### Biaxial strain in the (0001) plane required for a target density in CuCl (wurtzite)

Calculations with PBEsol in VASP were used to find the biaxial strain in the (0001) plane at which the density of CuCl (wurtzite) came to 4.45 g/cm³, to within 0.01 g/cm³. Runs were available for -3, -1.5, 0, +1.5 and +3 %, and only for these.

The first run, at +3 %, gave 4.31 g/cm³. +1.5 % was run next and gave 4.37 g/cm³. It lay on the side indicated by physics, since stretching a crystal usually lowers its density and the value so far had been too low. From the last two runs, a linear estimate placed the target near -0.5 %. Since 0 % was the closest available setting, it was used, giving 4.43 g/cm³. The step had been in the right direction but too short. The next run, at -1.5 %, went further and gave 4.49 g/cm³. Neither -1.5 % nor 0 % gave a result within the tolerance, although the target of 4.45 g/cm³ lay between their results and no available setting lay between them. The closest result was 4.43 g/cm³, for 0 %. A straight line between the two results reached the target at about -0.5 %.

The following table records every run in the order it was made.

| strain (%) | density (g/cm³) |
|---|---|
| 3 | 4.31 |
| 1.5 | 4.37 |
| 0 | 4.43 |
| -1.5 | 4.49 |